### Selection of a crystal of prescribed band gap from crystals of two elements

We search 10 crystals of two elements for one with a band gap of 4.272 eV within 0.200 eV, calculating band gap with PBE+D3(BJ) in Quantum ESPRESSO 7.5 for one candidate at a time. All structures had been relaxed with PBE prior to these calculations. For guidance, the already known mean atomic mass of the candidates is tabulated below.

| candidate | structure | mean atomic mass (u) |
|---|---|---|
| Ge3N4 | P6_3/m | 39.13 |
| CaGe2 | R-3m | 61.78 |
| Sn3N4 | P6_3/m | 58.88 |
| InAs | Pmmn | 94.87 |
| InAs | wurtzite | 94.87 |
| Si3N4 | P6_3/m | 20.04 |
| AlN | wurtzite | 20.49 |
| CuAu5 | R32 | 174.73 |
| Sn3N4 | Fd-3m | 58.88 |
| Cu2O | Pn-3m | 47.70 |

For crystals of two elements, a smaller band gap is mostly found together with a higher mean atomic mass, according to earlier results. Candidates are chosen accordingly.

The first candidate, Cu2O, gives a band gap of 0.490 eV. The value falls short of the target. AlN, whose mean atomic mass is lower at 20.49 u, is calculated next. It gives 4.065 eV. The last value lies below the target. Moving to a lower mean atomic mass, Si3N4 (20.04 u) is calculated, and 4.253 eV is obtained. This is the crystal that was sought, and the search ends.